We seek the biaxial strain in the (001) plane at which Si11Sn (Cm) has a volume per atom of 20.7 Å³, to within 0.1 Å³, and determine it with PBEsol calculations in VASP. Calculations are available only at the following settings: -1.5, 0, +1.5 and +3 %.

At +1.5 %, the starting point, the result is 21.5 Å³. It helps here to recall that stretching a crystal usually gives it more volume. The value obtained so far is too high, so the next run uses -1.5 %, on the side this indicates, and yields 20.7 Å³. The target of 20.7 Å³ is thus met within the tolerance, and the search ends.